My question here is simple: what pressure brings the Fermi velocity of AlCo (CsCl type) to 2.922 ×10⁵ m/s, give or take 0.010 ×10⁵ m/s? To find out, I ran PBEsol calculations in Quantum ESPRESSO 7.5. I could only run the calculations at 0, 3, 6, 9 and 12 GPa, so the answer has to come from those settings.

My first run, at 6 GPa, gives 3.032 ×10⁵ m/s. That is too high, and one run does not tell me which way to go, so I tried 12 GPa next. It gives 3.141 ×10⁵ m/s. The linear estimate from the last two runs is about -0.1 GPa. The nearest setting I can use is 0 GPa, which gives 2.924 ×10⁵ m/s. That is close enough to the target of 2.922 ×10⁵ m/s, so the search ends after three runs.